We look for the biaxial strain in the (001) plane that gives BaSrRhO4 (I4mm) a density of 6.224 g/cm³, within 0.020 g/cm³. Each run is a PET-OMat-S calculation in UPET. You can run the calculation at -2.4, -1.2, 0, +1.2 and +2.4 %, but at no other setting.

The first run is at +1.2 %. It gives 6.133 g/cm³. The current value is too low. Because stretching a crystal usually lowers its density, the next setting is 0 %. This run gives 6.227 g/cm³. We are close enough to 6.224 g/cm³ now, so we stop. In total we made two runs. An interpolation between the runs puts exactly 6.224 g/cm³ at about +0.04 %.